Calculations with PBEsol in Quantum ESPRESSO 7.5 are used to find the biaxial strain in the (001) plane at which the volume per atom of SiSn3C4 (P-43m) is 14.197 Å³, within 0.020 Å³. Within the present scheme, calculations are possible exclusively at -0.75, 0, +0.75 and +1.5 %.

The first run, at 0 %, gives 14.320 Å³.

The current value is too high. It is known that stretching a crystal usually gives it more volume. The search therefore moves to -0.75 %, which yields 14.193 Å³.

With this result inside the tolerance, the search ends.